**Selecting from crystals of space group Cm by transverse speed of sound**

The question is which of 9 crystals of space group Cm reaches a transverse speed of sound of 1.796 km/s, with a tolerance of 0.100 km/s. Candidates are calculated individually with PET-OMAD-S in UPET. For each candidate, the mean nearest-neighbour distance from earlier calculations is given below.

| candidate | mean nearest-neighbour distance (Å) |
|---|---|
| ScNbSi2Te8 | 2.695 |
| Hf2Ti3VN6 | 2.083 |
| Al5InP6 | 2.376 |
| ScAl2B5P8 | 2.066 |
| AlGaIn4N6 | 2.032 |
| In5As2P3 | 2.563 |
| Sc3SbTe5Se | 2.820 |
| Al4Sb2AsP | 2.474 |
| GaB4P5 | 1.997 |

The candidates are crystals of space group Cm. For such crystals of space group Cm, earlier results link a larger mean nearest-neighbour distance with a lower transverse speed of sound in most cases. The choice relies on this link.

The search starts with Al5InP6, which gives 3.687 km/s. Since the value is above the target, a crystal with a larger mean nearest-neighbour distance is chosen next. This is Sc3SbTe5Se (2.820 Å), which gives 1.809 km/s. This crystal is the one that was looked for, and the search ends here.